Which of 13 crystals that contain indium had a maximum zone-centre phonon frequency without LO shift of 622.8 cm⁻¹, within 20.0 cm⁻¹? To find out, we calculated the maximum zone-centre phonon frequency without LO shift of one candidate at a time, using PBEsol in the unnamed plane-wave code. We began by looking up the volume per atom of each candidate, which earlier calculations had already provided. These values are collected here.

```json
[
  {"candidate": "Al2InAs2P (I-4m2)", "volume per atom (Å³)": 23.6},
  {"candidate": "ZnInSb (P4/nmm)", "volume per atom (Å³)": 24.0},
  {"candidate": "In2TlP3 (P3m1)", "volume per atom (Å³)": 26.0},
  {"candidate": "Sc2InF9 (Cmmm)", "volume per atom (Å³)": 16.7},
  {"candidate": "TaInN2 (P3m1)", "volume per atom (Å³)": 17.8},
  {"candidate": "Al2Ga2InN5 (Imm2)", "volume per atom (Å³)": 11.7},
  {"candidate": "MgGaInTe4 (I-4)", "volume per atom (Å³)": 32.7},
  {"candidate": "AlInSe2 (C2/c)", "volume per atom (Å³)": 25.1},
  {"candidate": "In3NiAg (P3m1)", "volume per atom (Å³)": 19.5},
  {"candidate": "InHg (R-3m)", "volume per atom (Å³)": 24.5},
  {"candidate": "In2Ni2SnSb (P-4m2)", "volume per atom (Å³)": 19.6},
  {"candidate": "Al5InP6 (C222)", "volume per atom (Å³)": 21.2},
  {"candidate": "In2AuSn (P-6m2)", "volume per atom (Å³)": 23.7}
]
```

Among crystals that contain indium, a larger volume per atom had mostly gone together with a lower maximum zone-centre phonon frequency without LO shift in earlier results. This pattern helped us decide which candidate to try.

We started with AlInSe2. Its maximum zone-centre phonon frequency without LO shift was 405.6 cm⁻¹. The last value was too low, so we looked for a smaller volume per atom. With 19.5 Å³, In3NiAg fit, and it gave 205.7 cm⁻¹. Here the rule of thumb failed: the result for In3NiAg was further from the target than before. Other things besides the volume per atom played a part, so we went on. We were below the target. Following the rule of thumb, we tried Al2Ga2InN5, whose volume per atom of 11.7 Å³ is smaller. The result was 743.8 cm⁻¹. The result was above the target. We therefore picked Sc2InF9, with a larger volume per atom of 16.7 Å³, and got 626.1 cm⁻¹. Since this matched the target of 622.8 cm⁻¹ closely enough, we had found the crystal we wanted.